# Biaxial strain in the (001) plane required for a target mean nearest-neighbour distance in AlIn3P4 (P-43m)

This memo describes a search for the biaxial strain in the (001) plane at which AlIn3P4 (P-43m) has a mean nearest-neighbour distance of 2.4813 Å, within 0.0020 Å. Each run is a calculation with SevenNet-0 in SevenNet. The available settings are limited to -2.4, -1.2, 0, +1.2 and +2.4 %, and no runs are possible between or beyond them.

The search begins at -1.2 %. The result is 2.4604 Å.
So far the result is too low. It is known that stretching a crystal usually moves its atoms apart, and this points to +1.2 % as the next setting. That run gives 2.4814 Å.
That result is close enough to 2.4813 Å, and the search stops.